This memo covers a search through 9 crystals that contain tantalum for a minimum direct gap of 1.348 eV, with a tolerance of 0.040 eV. I run PBE+D3(BJ) calculations in GPAW on one candidate at a time. From earlier calculations I already have the mean nearest-neighbour distance of every candidate. They are listed here.

```
candidate   structure  mean nearest-neighbour distance (Å)
TaAsCl8            P2                                2.316
TaSbCl8            P2                                2.368
Ta2Mo2O11        R-3m                                1.808
YTaCl8             P2                                2.389
TaGaAs2Br2         Pm                                2.594
YTaIBr7            P1                                2.577
TaBiCl8            P2                                2.397
YTaBr7Cl           P1                                2.536
TaBiC2            R3m                                2.121
```

Earlier results for crystals that contain tantalum show that those with a larger mean nearest-neighbour distance mostly have a smaller minimum direct gap. This relation guides the choice among the candidates.

I began with YTaBr7Cl. Its minimum direct gap comes out as 1.531 eV.

Since the result is above the target, I picked a crystal with a larger mean nearest-neighbour distance: TaGaAs2Br2, at 2.594 Å. It gives 0.762 eV.

The straight line through the last two results meets the target near a mean nearest-neighbour distance of 2.550 Å, so I ran YTaIBr7, whose mean nearest-neighbour distance of 2.577 Å is the closest left. It gives 1.363 eV.

That matches the target of 1.348 eV, and the search ends after three runs.